This search runs through 14 crystals that contain potassium one at a time, calculating the minimum direct gap with HSE06@PBE in GPAW 26.7.0, until one gives 1.1 eV within 0.2 eV. All calculations start from structures relaxed earlier with r2SCAN. The following table gives the mean atomic mass of each candidate, known before the search.

```
candidate                 mean atomic mass (u)
KLaHf2O6 (Amm2)                             63
K4ZnHgCl8 (Pm)                              50
K2PtI6 (Fm-3m)                             115
KBrO3 (R3m)                                 33
K2TeBr6 (P4/mnc)                            76
KCdHCO3 (P-6m2)                             30
K2YAgBr6 (Fm-3m)                            75
KF (rock salt)                              29
K3SbSe4 (R3c)                               69
CsKAgSbCl6 (F-43m)                          61
KAuC2N2 (R-3)                               48
K2Hg3Ge2S8 (C2)                             72
CsKMgSe2 (P-4m2)                            71
KMgF3 (cubic perovskite)                    24
```

Earlier results for crystals that contain potassium show that those with a higher mean atomic mass mostly have a smaller minimum direct gap. This guides the choice of candidates.

The calculation for CsKMgSe2 comes first and yields 2.6 eV. This is too high, so the next candidate has a higher mean atomic mass: K2TeBr6, with 76 u. It gives 3.1 eV. The result for K2TeBr6 moved away from the target, against the rule of thumb. The mean atomic mass alone does not decide the outcome. The search continues. Since the value is above the target, the search moves to a higher mean atomic mass. K2PtI6, at 115 u, yields 1.1 eV. The crystal meets the criterion, so no further candidate is needed. Total: three runs.